## Finding the pressure at which Fe2Co3Au3 (Pmmm) reaches a target maximum atomic spin moment

Calculations with PBE in Quantum ESPRESSO 7.5 are used to locate the pressure at which Fe2Co3Au3 (Pmmm) has a maximum atomic spin moment of 2.92 μB, within 0.01 μB. Calculations are available only at 0, 4, 8 and 16 GPa.

A first calculation at 0 GPa yields 3.02 μB. A value that is too high at the extreme setting of the range leaves only one direction open. The search continued with 8 GPa and obtained 2.96 μB. A straight line through the last two runs reaches the target at about 13.3 GPa. The nearest available setting is 16 GPa, which gives 2.92 μB. The result is close enough to 2.92 μB to lie within the tolerance, so the search stops here.